### Target minimum direct gap in crystals that contain oxygen

The question is which of 8 crystals that contain oxygen reaches a minimum direct gap of 8.2 eV, with a tolerance of 0.2 eV. Candidates are calculated individually with PBE0 in Quantum ESPRESSO. All structures had previously been relaxed with PBEsol.

Known values of mean atomic mass for all candidates are listed here.

| candidate | structure | mean atomic mass (u) |
|---|---|---|
| YAuO2 | P6_3/mmc | 79.5 |
| KBa2BrO6 | Fm-3m | 49.0 |
| CdCO3 | R-3c | 34.5 |
| LaAlO3 | P3m1 | 42.8 |
| Ba2LiBrO6 | Fm-3m | 45.7 |
| LiNO2 | Imm2 | 13.2 |
| BPO4 | I-4 | 17.6 |
| BaCaTi2O6 | Fm-3m | 36.9 |

The candidates are crystals that contain oxygen. For such crystals that contain oxygen, earlier results link a higher mean atomic mass with a smaller minimum direct gap in most cases. The choice relies on this link.

The first candidate is BPO4, with a minimum direct gap of 10.3 eV. Since the value is above the target, a crystal with a higher mean atomic mass is chosen next. This is BaCaTi2O6 (36.9 u), which gives 4.1 eV. Below target. Next is CdCO3, chosen for its lower mean atomic mass (34.5 u), with the result 6.4 eV. No remaining candidate has a mean atomic mass between 17.6 u and 34.5 u, which is where the results and the search rule place the wanted crystal. The search therefore ends without a match after three runs. Of the crystals computed, CdCO3 came closest, with 6.4 eV.